To find which of 9 crystals of four elements has a formation energy of -2.118 eV/atom within 0.070 eV/atom, I calculated the candidates one by one with HSE06 in VASP 6.6.1.

Each candidate's mean nearest-neighbour distance was already available from earlier calculations. I list them here.

| candidate | mean nearest-neighbour distance (Å) |
|---|---|
| Mg3ZnSe2S2 (Pm) | 2.431 |
| Ba2BiPO6 (Fm-3m) | 2.028 |
| Mg4ZnHgO6 (P-3m1) | 2.136 |
| ZnHg2PbS4 (R3m) | 2.526 |
| MgZnCd2Te4 (Pm) | 2.741 |
| LiLuRhSb (F-43m) | 2.828 |
| Li2LaAlO4 (C2/m) | 1.895 |
| LiMg2GaS4 (I-42m) | 2.347 |
| BeCdGe2As4 (I-4) | 2.370 |

Earlier results for crystals of four elements show that those with a larger mean nearest-neighbour distance mostly have a higher formation energy. I used this to guide the choice of the next candidate.

Starting with MgZnCd2Te4, I obtain -0.694 eV/atom. Because this is too high, I picked Mg4ZnHgO6 next, with a smaller mean nearest-neighbour distance (2.136 Å). The calculation yields -2.104 eV/atom. With this result, the crystal meets the target value -2.118 eV/atom, and no further candidates were needed.